### Search for the strain along [100] under uniaxial stress at which SnO2 (rutile) reaches a target volume per atom

At which strain along [100] under uniaxial stress does the volume per atom of SnO2 (rutile) reach 12.556 Å³, within 0.005 Å³? Calculations with SevenNet-l3i5 in SevenNet answer this. Calculations can be run at -1.5, -0.75, 0, +0.75 and +1.5 % only.

Starting at 0 % gives 12.611 Å³.

The current value is too high. It is known that stretching a crystal usually gives it more volume. The next setting is therefore -1.5 %, giving 12.558 Å³.

That is close enough to the target, so the search stops here.